## Finding the biaxial strain in the (100) plane that gives TiNbN2 (P4/mmm) a chosen in-plane stress

In this search, the setting that changes is the biaxial strain in the (100) plane, and the goal is an in-plane stress of 12.14 GPa for TiNbN2 (P4/mmm), within 1.00 GPa. All runs use PBEsol in GPAW. Only the following settings can be computed: -2, -1, +1 and +2 %.

We begin at +1 %, which gives 5.99 GPa. The value so far is too low. Since more stretching needs more tensile stress, the next setting to try is +2 %, on the side this points to. It gives 11.59 GPa. This is close enough to the target of 12.14 GPa, so the search stops after two runs.